Aim of this series: pick out, from 8 crystals of space group P-3m1, a crystal with a minimum direct gap of 0.7 eV within 0.1 eV, calculating one candidate at a time with r2SCAN+rVV10 in VASP. The crystal structures had been relaxed with rev-vdW-DF2 before these calculations. The table gives the known mean atomic mass of every candidate.

\begin{tabular}{lr}
\hline
candidate & mean atomic mass (u) \\
\hline
GeSnS4 & 53.3 \\
Y2Ge2Te5 & 106.8 \\
Sc2Ge2S5 & 43.9 \\
HfSn2Se6 & 98.9 \\
MgB2H8 & 4.9 \\
Cd2Bi2Se5 & 115.3 \\
Ga2Ge2O5 & 40.5 \\
GeBi2Sb2Se7 & 107.2 \\
\hline
\end{tabular}

Among crystals of space group P-3m1, a higher mean atomic mass had mostly gone with a smaller minimum direct gap in earlier results. The search was steered by this.

Started with GeSnS4, which gave 1.3 eV.

To bring the value down toward the target, a higher mean atomic mass was tried: HfSn2Se6, at 98.9 u, which gave 1.1 eV.

The last result was above the target. Next was Y2Ge2Te5, chosen for its higher mean atomic mass of 106.8 u, and it gave 1.0 eV.

Result too high. Moved to a higher mean atomic mass with Cd2Bi2Se5 (115.3 u): 0.6 eV.

Its result lay within the tolerance, so this was the crystal looked for. The search ended after four runs.